At which pressure does the lattice parameter b of Li4GeCO6 (C2) reach 5.155 Å, to within 0.008 Å? Calculations with PBEsol in the unnamed code can answer that. Not every setting is open to calculation. Runs can be carried out at 0, 4, 8, 12 and 16 GPa only.

A first calculation is made at 0 GPa. It returns 5.325 Å.

The result so far is too high, and physics points the way: pressure usually shortens the lattice parameters. Moving accordingly to 8 GPa gives 5.224 Å.

The last two points, joined by a straight line, suggest about 13.5 GPa. Taking the nearest setting, 12 GPa, the result is 5.178 Å.

Closer, but not close enough. Pushing on to 16 GPa gives 5.136 Å.

No available setting hits the target. Between the neighbouring settings 12 GPa and 16 GPa, the results bracket 5.155 Å without either being close enough. Of the pair, 16 GPa comes nearest, at 5.136 Å. Drawing a straight line between the two results suggests the target would be met at about 14.2 GPa.